### Log: screening crystals of space group Cm by density

I am searching 10 crystals of space group Cm for a density of 8.550 g/cm³, within 0.200 g/cm³, calculating one candidate at a time with PET-OMat-S+D3(BJ) in UPET.

I list the known mean atomic mass of every candidate here:

| candidate | mean atomic mass (u) |
|---|---|
| AlGa3SbAs3 | 73 |
| MgZn2Si3N6 | 27 |
| W3TeS5 | 93 |
| K2Na2H4SeS3 | 25 |
| GaIn5As6 | 91 |
| Cd5HgS6 | 80 |
| WMoTe3S | 116 |
| Al2InSb2As | 81 |
| ZrHf2Se2S4 | 82 |
| W2Se3S | 106 |

Earlier results for crystals of space group Cm show that those with a higher mean atomic mass mostly have a higher density. I use this to choose the next candidate.

First run: K2Na2H4SeS3, with a density of 2.098 g/cm³. Below target. Next candidate: WMoTe3S, mean atomic mass 116 u, which is higher. It gives 8.451 g/cm³. That matches 8.550 g/cm³ within tolerance, so I have my crystal.